# Search among crystals that contain selenium for a specified minimum direct gap

Among 15 crystals that contain selenium, the one with a minimum direct gap of 0.48 eV, within 0.09 eV, was sought. The minimum direct gap was calculated for one candidate at a time at the LDA level with GPAW 26.7.0. All calculations were performed on geometries previously relaxed with PBEsol. The mean atomic mass of each candidate, which is already known, is listed in the following table.

| candidate | mean atomic mass (u) |
|---|---|
| Zn8Cd2TeSeS8 (Pm) | 61 |
| Zn2TeSe (Pmn2_1) | 84 |
| CdPbSe2 (Pmn2_1) | 119 |
| Pb2SeS (R-3m) | 131 |
| MgZn3Se2S2 (P3m1) | 55 |
| CdSe (wurtzite) | 96 |
| MgZn3Se4 (Pm) | 67 |
| MgCdSeS (R3m) | 62 |
| NbCu3Se4 (P-43m) | 75 |
| Pb3Te2Se (I4/mmm) | 159 |
| Na2SeO4 (Cmcm) | 27 |
| Ba2SrSeO6 (R-3) | 54 |
| MgHgSnSe2S2 (C2) | 81 |
| MgZn2CdSe4 (Cm) | 73 |
| AlGaIn2Se6 (Cm) | 80 |

The choice of the next candidate was based on earlier results for crystals that contain selenium, according to which a higher mean atomic mass is mostly accompanied by a smaller minimum direct gap. Initially, Zn2TeSe was calculated, and its minimum direct gap was found to be 0.67 eV. Since the value exceeded the target, CdSe, with a higher mean atomic mass of 96 u, was calculated next, yielding 0.41 eV. A value of 0.41 eV was found for CdSe, which meets the target. The search thus required two runs.